## Target density among crystals of two elements

A density of 3.0 g/cm³, within 0.4 g/cm³, is looked for among 12 crystals of two elements. Candidates are calculated singly with r2SCAN in the unnamed plane-wave code. Already available for all candidates is the mean atomic mass, as listed below.

```
candidate	structure	mean atomic mass (u)
YAl3	Fm-3m	42.46
TaMo7	P4/mmm	106.57
Na2Au	I4/mcm	80.98
SrIr2	cubic Laves	157.35
Si7C	Pm	26.08
SrAl4	I4/mmm	39.11
HgS	P6_3mc	116.33
Zr2N	rutile	65.48
Ni3Ge	Cu3Au type	62.18
TiTa3	Fm-3m	147.68
CuSe	P4_2/mmc	71.26
InAu	NiAs type	155.89
```

For crystals of two elements, earlier results indicate that the density is mostly higher when the mean atomic mass is higher. This trend was applied when selecting candidates. First, InAu is tried, giving 11.6 g/cm³. Since the value is too high, a lower mean atomic mass is looked for. Ni3Ge (62.18 u) is chosen and gives 9.4 g/cm³. The value lies above the target, and a candidate with a lower mean atomic mass is taken: Si7C (26.08 u), which gives 2.5 g/cm³. The linear estimate from the last two results is a mean atomic mass of about 28.70 u. The remaining candidate nearest to that is SrAl4, at 39.11 u, and it gave 2.9 g/cm³. This crystal is therefore the one that was sought, and the search ends after four runs.